### Matching a wanted band gap within crystals of space group C2/m

The task is to find, among 10 crystals of space group C2/m, a crystal whose band gap is 3.007 eV within 0.100 eV. Calculations with r2SCAN in VASP 6.6.1 treat one candidate after another. A relaxation with PBEsol preceded these calculations and fixed the structures. For every candidate, the mean atomic mass is known in advance:

| candidate | mean atomic mass (u) |
|---|---|
| CaZnO2 | 34 |
| BaSrMg4Sb4 | 81 |
| YSc4InN6 | 39 |
| W4Mo3 | 146 |
| LuYNi4Si4 | 61 |
| Ta4Ru2N3 | 108 |
| Al5Ni2 | 36 |
| NbNO | 41 |
| Zn2As2O7 | 36 |
| Cr2CuO3 | 36 |

Earlier results for crystals of space group C2/m show that those with a higher mean atomic mass mostly have a smaller band gap. This guides the choice among the candidates.

1. We begin with Al5Ni2. Its band gap comes out as 0.000 eV.
2. Since the value falls short of the target, CaZnO2 follows, with a lower mean atomic mass of 34 u. It yields 3.068 eV.

This crystal is therefore the one sought, and the search ends after two runs.